Calculations with LDA in PySCF 2.15.1 are made, candidate by candidate, to find which of 10 single layers reaches an effective electron mass of 0.481 mₑ within 0.040 mₑ. Structural relaxation had been carried out separately, with PBE+D3(BJ), prior to these calculations.

Values of minimum direct gap from earlier calculations are available for all candidates. They are given below.

```
candidate	minimum direct gap (eV)
BiSbTe3	1.0
AuI	2.0
MoS2	1.8
BiTeCl	1.8
Bi2S3	1.4
Sb2TeSeS	1.0
ZrAsBr	1.7
AuAsP2Se7	0.7
As2Se3	0.9
Bi2Sb2Te5Se	1.0
```

Earlier results for single layers show that those with a larger minimum direct gap mostly have a larger effective electron mass. For single layers, this is used to guide the choice.

A value of 1.213 mₑ is calculated for the first candidate, AuI. As the last value lies above the target, Bi2S3, with a smaller minimum direct gap of 1.4 eV, follows. It yields 0.284 mₑ. A larger minimum direct gap is sought because the last value is too low. The candidate MoS2 (1.8 eV) is taken and gives 0.460 mₑ. The crystal sought is thereby found, and no further candidates are examined.